I search for the biaxial strain in the (10-10) plane that brings the mean nearest-neighbour distance of Zn2GeSnO6 (R3) to 1.948 Å ± 0.001 Å, calculating with MACE-MPA-0+D3(BJ) in MACE. Available settings: -0.75, 0, +0.75 and +1.5 %. Calculations at other settings are not possible.

At 0 %, the result is 1.953 Å. So far the result is too high. Because stretching a crystal usually moves its atoms apart, the next run used -0.75 %. It gives 1.946 Å. The search ends without a match. Results for -0.75 % and 0 %, adjacent settings, fall on either side of 1.948 Å, and both are outside the tolerance. -0.75 % comes closest at 1.946 Å. Interpolating linearly between them, I estimate the target setting at about -0.54 %.